To find the share of As replaced by Sb at which the distance to the site's neighbours of BaPd2As2 (P4/mmm) comes to 2.642 Å, give or take 0.005 Å, I did a series of PBEsol runs in VASP 6.6.1. Runs are possible at 0, 8.33, 12.5 and 25 % and at no other settings.

First run: 8.33 %, result 2.729 Å. Since the result is too high and I could not yet tell which way to move, I tried 12.5 %: 2.733 Å. That step went the wrong way, so I tried 0 %, on the other side. It gives 2.641 Å. The target of 2.642 Å is met within the tolerance, and the search stops. An interpolation between the runs puts exactly 2.642 Å at about 0.09 %.